We look for the share of Se replaced by Te at which GaIn5Se6 (single layer) has a lattice parameter b of 22.4971 Å. A deviation of up to 0.0900 Å is accepted. Each run is a SevenNet-0 calculation with SevenNet 0.13.0. The list of possible settings is fixed: 0, 16.7, 66.7, 83.3 and 100 %. Runs at other settings are not possible.

Starting point: 100 %. This gives 22.7988 Å. Run one sat at the edge of the available settings. The value it gave was too high. So the search can only move one way from here. Next up is 66.7 %, which gives 22.1635 Å. A straight line through the last two runs reaches the target at about 84 %. The nearest available setting is 83.3 %, which gives 22.5023 Å. That is close enough to 22.4971 Å. We stop after three runs.